## Finding one of the crystals of space group R3 with the wanted Debye temperature

The question for this part of the work was which of 13 crystals of space group R3 reaches a Debye temperature of 441.55 K, within 20.00 K. We answered it with r2SCAN calculations in the unnamed code, one candidate after another.

We started from the known mean atomic mass of all candidates, given in the table below.

\begin{tabular}{lr}
\hline
candidate & mean atomic mass (u) \\
\hline
LaScFeBiO6 & 54 \\
Hg6Se5S & 136 \\
Lu2AlGaO6 & 54 \\
AlGa5N6 & 38 \\
Mg6Se5S & 48 \\
NaLiNb2O6 & 31 \\
Si13Ge & 31 \\
Mg2Zn3CdO6 & 38 \\
Zn6Se5S & 68 \\
Si13C & 27 \\
Mg2SiSnO6 & 29 \\
Ga3InO6 & 42 \\
Cd6Se5S & 92 \\
\hline
\end{tabular}

Among crystals of space group R3, a higher mean atomic mass has generally gone together with a lower Debye temperature in earlier results, so the search was steered accordingly.

The search opened with Mg2SiSnO6, which gave 707.68 K. Since the value lay above the target, the next candidate was Zn6Se5S, which has a higher mean atomic mass of 68 u, and its calculation returned 288.49 K. That was lower than wanted, so the search continued with Ga3InO6, which has a lower mean atomic mass at 42 u. Its result was 556.63 K. That was higher than wanted, so the search continued with LaScFeBiO6, which has a higher mean atomic mass at 54 u. Its result was 426.36 K. This is the crystal that was sought, so the search ended here after four runs.